This entry seeks the share of S replaced by Se at which Cu2AuAsS4 (P-42m) has a formation energy of -0.0642 eV/atom. A deviation of 0.0002 eV/atom is accepted. The runs use PBE in Quantum ESPRESSO 7.5. Each run must use one of the settings 0, 25, 50, 75 and 100 %.

Starting at 100 % gives a value of -0.0621 eV/atom. The opening run used the extreme setting at one end. Its value lay above the target. The remaining candidates all lie on one side of it. Of these, 50 % comes next. It yields -0.0648 eV/atom.

The target falls between the runs at 50 % and 100 %. The next run is placed at 75 %. The result is -0.0643 eV/atom. This value counts as a match for the target of -0.0642 eV/atom. The search ends here.

Every run is listed in the table that follows. The rows keep the order in which the runs were made.

| share replaced (%) | formation energy (eV/atom) |
|---|---|
| 100 | -0.0621 |
| 50 | -0.0648 |
| 75 | -0.0643 |